The task is to find, among 15 crystals that contain iron, one with a density of states near the Fermi level of 0.416 states/eV per atom to within 0.030 states/eV per atom. Candidates are calculated one by one with BEEF-vdW in VASP. Values of the mean nearest-neighbour distance from earlier calculations are given for each candidate in the table below.

```
candidate	mean nearest-neighbour distance (Å)
Fe2CoSi (F-43m)	2.430
Ti2FeCoSb2 (R3m)	2.561
GaFeCo2 (Heusler)	2.483
Fe2CoSn (F-43m)	2.601
Ga4FeIr3 (Im-3m)	2.623
FeCo (CsCl type)	2.470
V2CrFe (Heusler)	2.499
Fe2NiPt5 (I4/mmm)	2.737
InFeCo2 (Heusler)	2.599
Fe2CoPb (F-43m)	2.662
Ga2Fe2S5 (P-3m1)	2.349
FeNiP (P-62m)	2.243
FeCo2Pb (Heusler)	2.663
Fe2PdPt5 (I4/mmm)	2.778
Fe2CoPt5 (I4/mmm)	2.742
```

Among crystals that contain iron, a larger mean nearest-neighbour distance has mostly gone with a higher density of states near the Fermi level in earlier results, and the choice is guided by this.

The first calculation, for V2CrFe, yields 0.537 states/eV per atom. The value lies above the target, so Fe2CoSi, whose mean nearest-neighbour distance of 2.430 Å is smaller, is calculated next, giving 0.409 states/eV per atom. That result is within the tolerance, and this crystal is therefore the one sought.